Among 10 crystals that contain aluminium, I searched for one with a Young's modulus within 8.0 GPa of 39.5 GPa, calculating the candidates one at a time with PET-MAD-S 1.6 in UPET 0.3.1. For each candidate, the formation energy is already known from earlier calculations. I collect these values in the following table.

| candidate | formation energy (eV/atom) |
|---|---|
| Al2Pb (Immm) | 0.26 |
| TaAl3 (I4/mmm) | −0.38 |
| Al3Ga2InSb6 (P31m) | −0.23 |
| TiAl2Rh (P3m1) | −0.42 |
| Al3Ga3AsP5 (Pmm2) | −0.61 |
| YScAlN3 (C2/m) | −1.70 |
| YScAlN3 (P3m1) | −1.74 |
| Al5As3P2 (Imm2) | −0.66 |
| Ca3Al (Fm-3m) | −0.07 |
| AlGa2As3 (I-4m2) | −0.50 |

For crystals that contain aluminium, earlier results indicate that a higher formation energy mostly goes with a smaller value of Young's modulus, and I chose the candidates with this in mind.

The first candidate is TiAl2Rh, and its Young's modulus comes out as 160.9 GPa. That is too high, so I turned next to a crystal with a higher formation energy: Al2Pb, whose formation energy is 0.26 eV/atom. It gives 35.1 GPa. I therefore take this crystal as the answer to the search, after two runs in total.